Suppose we need the minimum direct gap of Al2Ga4As5P (Cm) to be 0.99 eV, within 0.02 eV. We find the biaxial strain in the (100) plane that achieves this by calculating with PBEsol in ABINIT 10.8.3 at one setting after another. Keep in mind that the search is limited to the settings -1.5, 0, +1.5 and +3 %, because runs can only be carried out at these.

At 0 %, the starting point, the calculation yields 0.92 eV.

This is too low, and a single run does not tell us which way to go. So we make a second run, at -1.5 %, which gives 0.98 eV. The value is within the tolerance, which completes the search after two runs.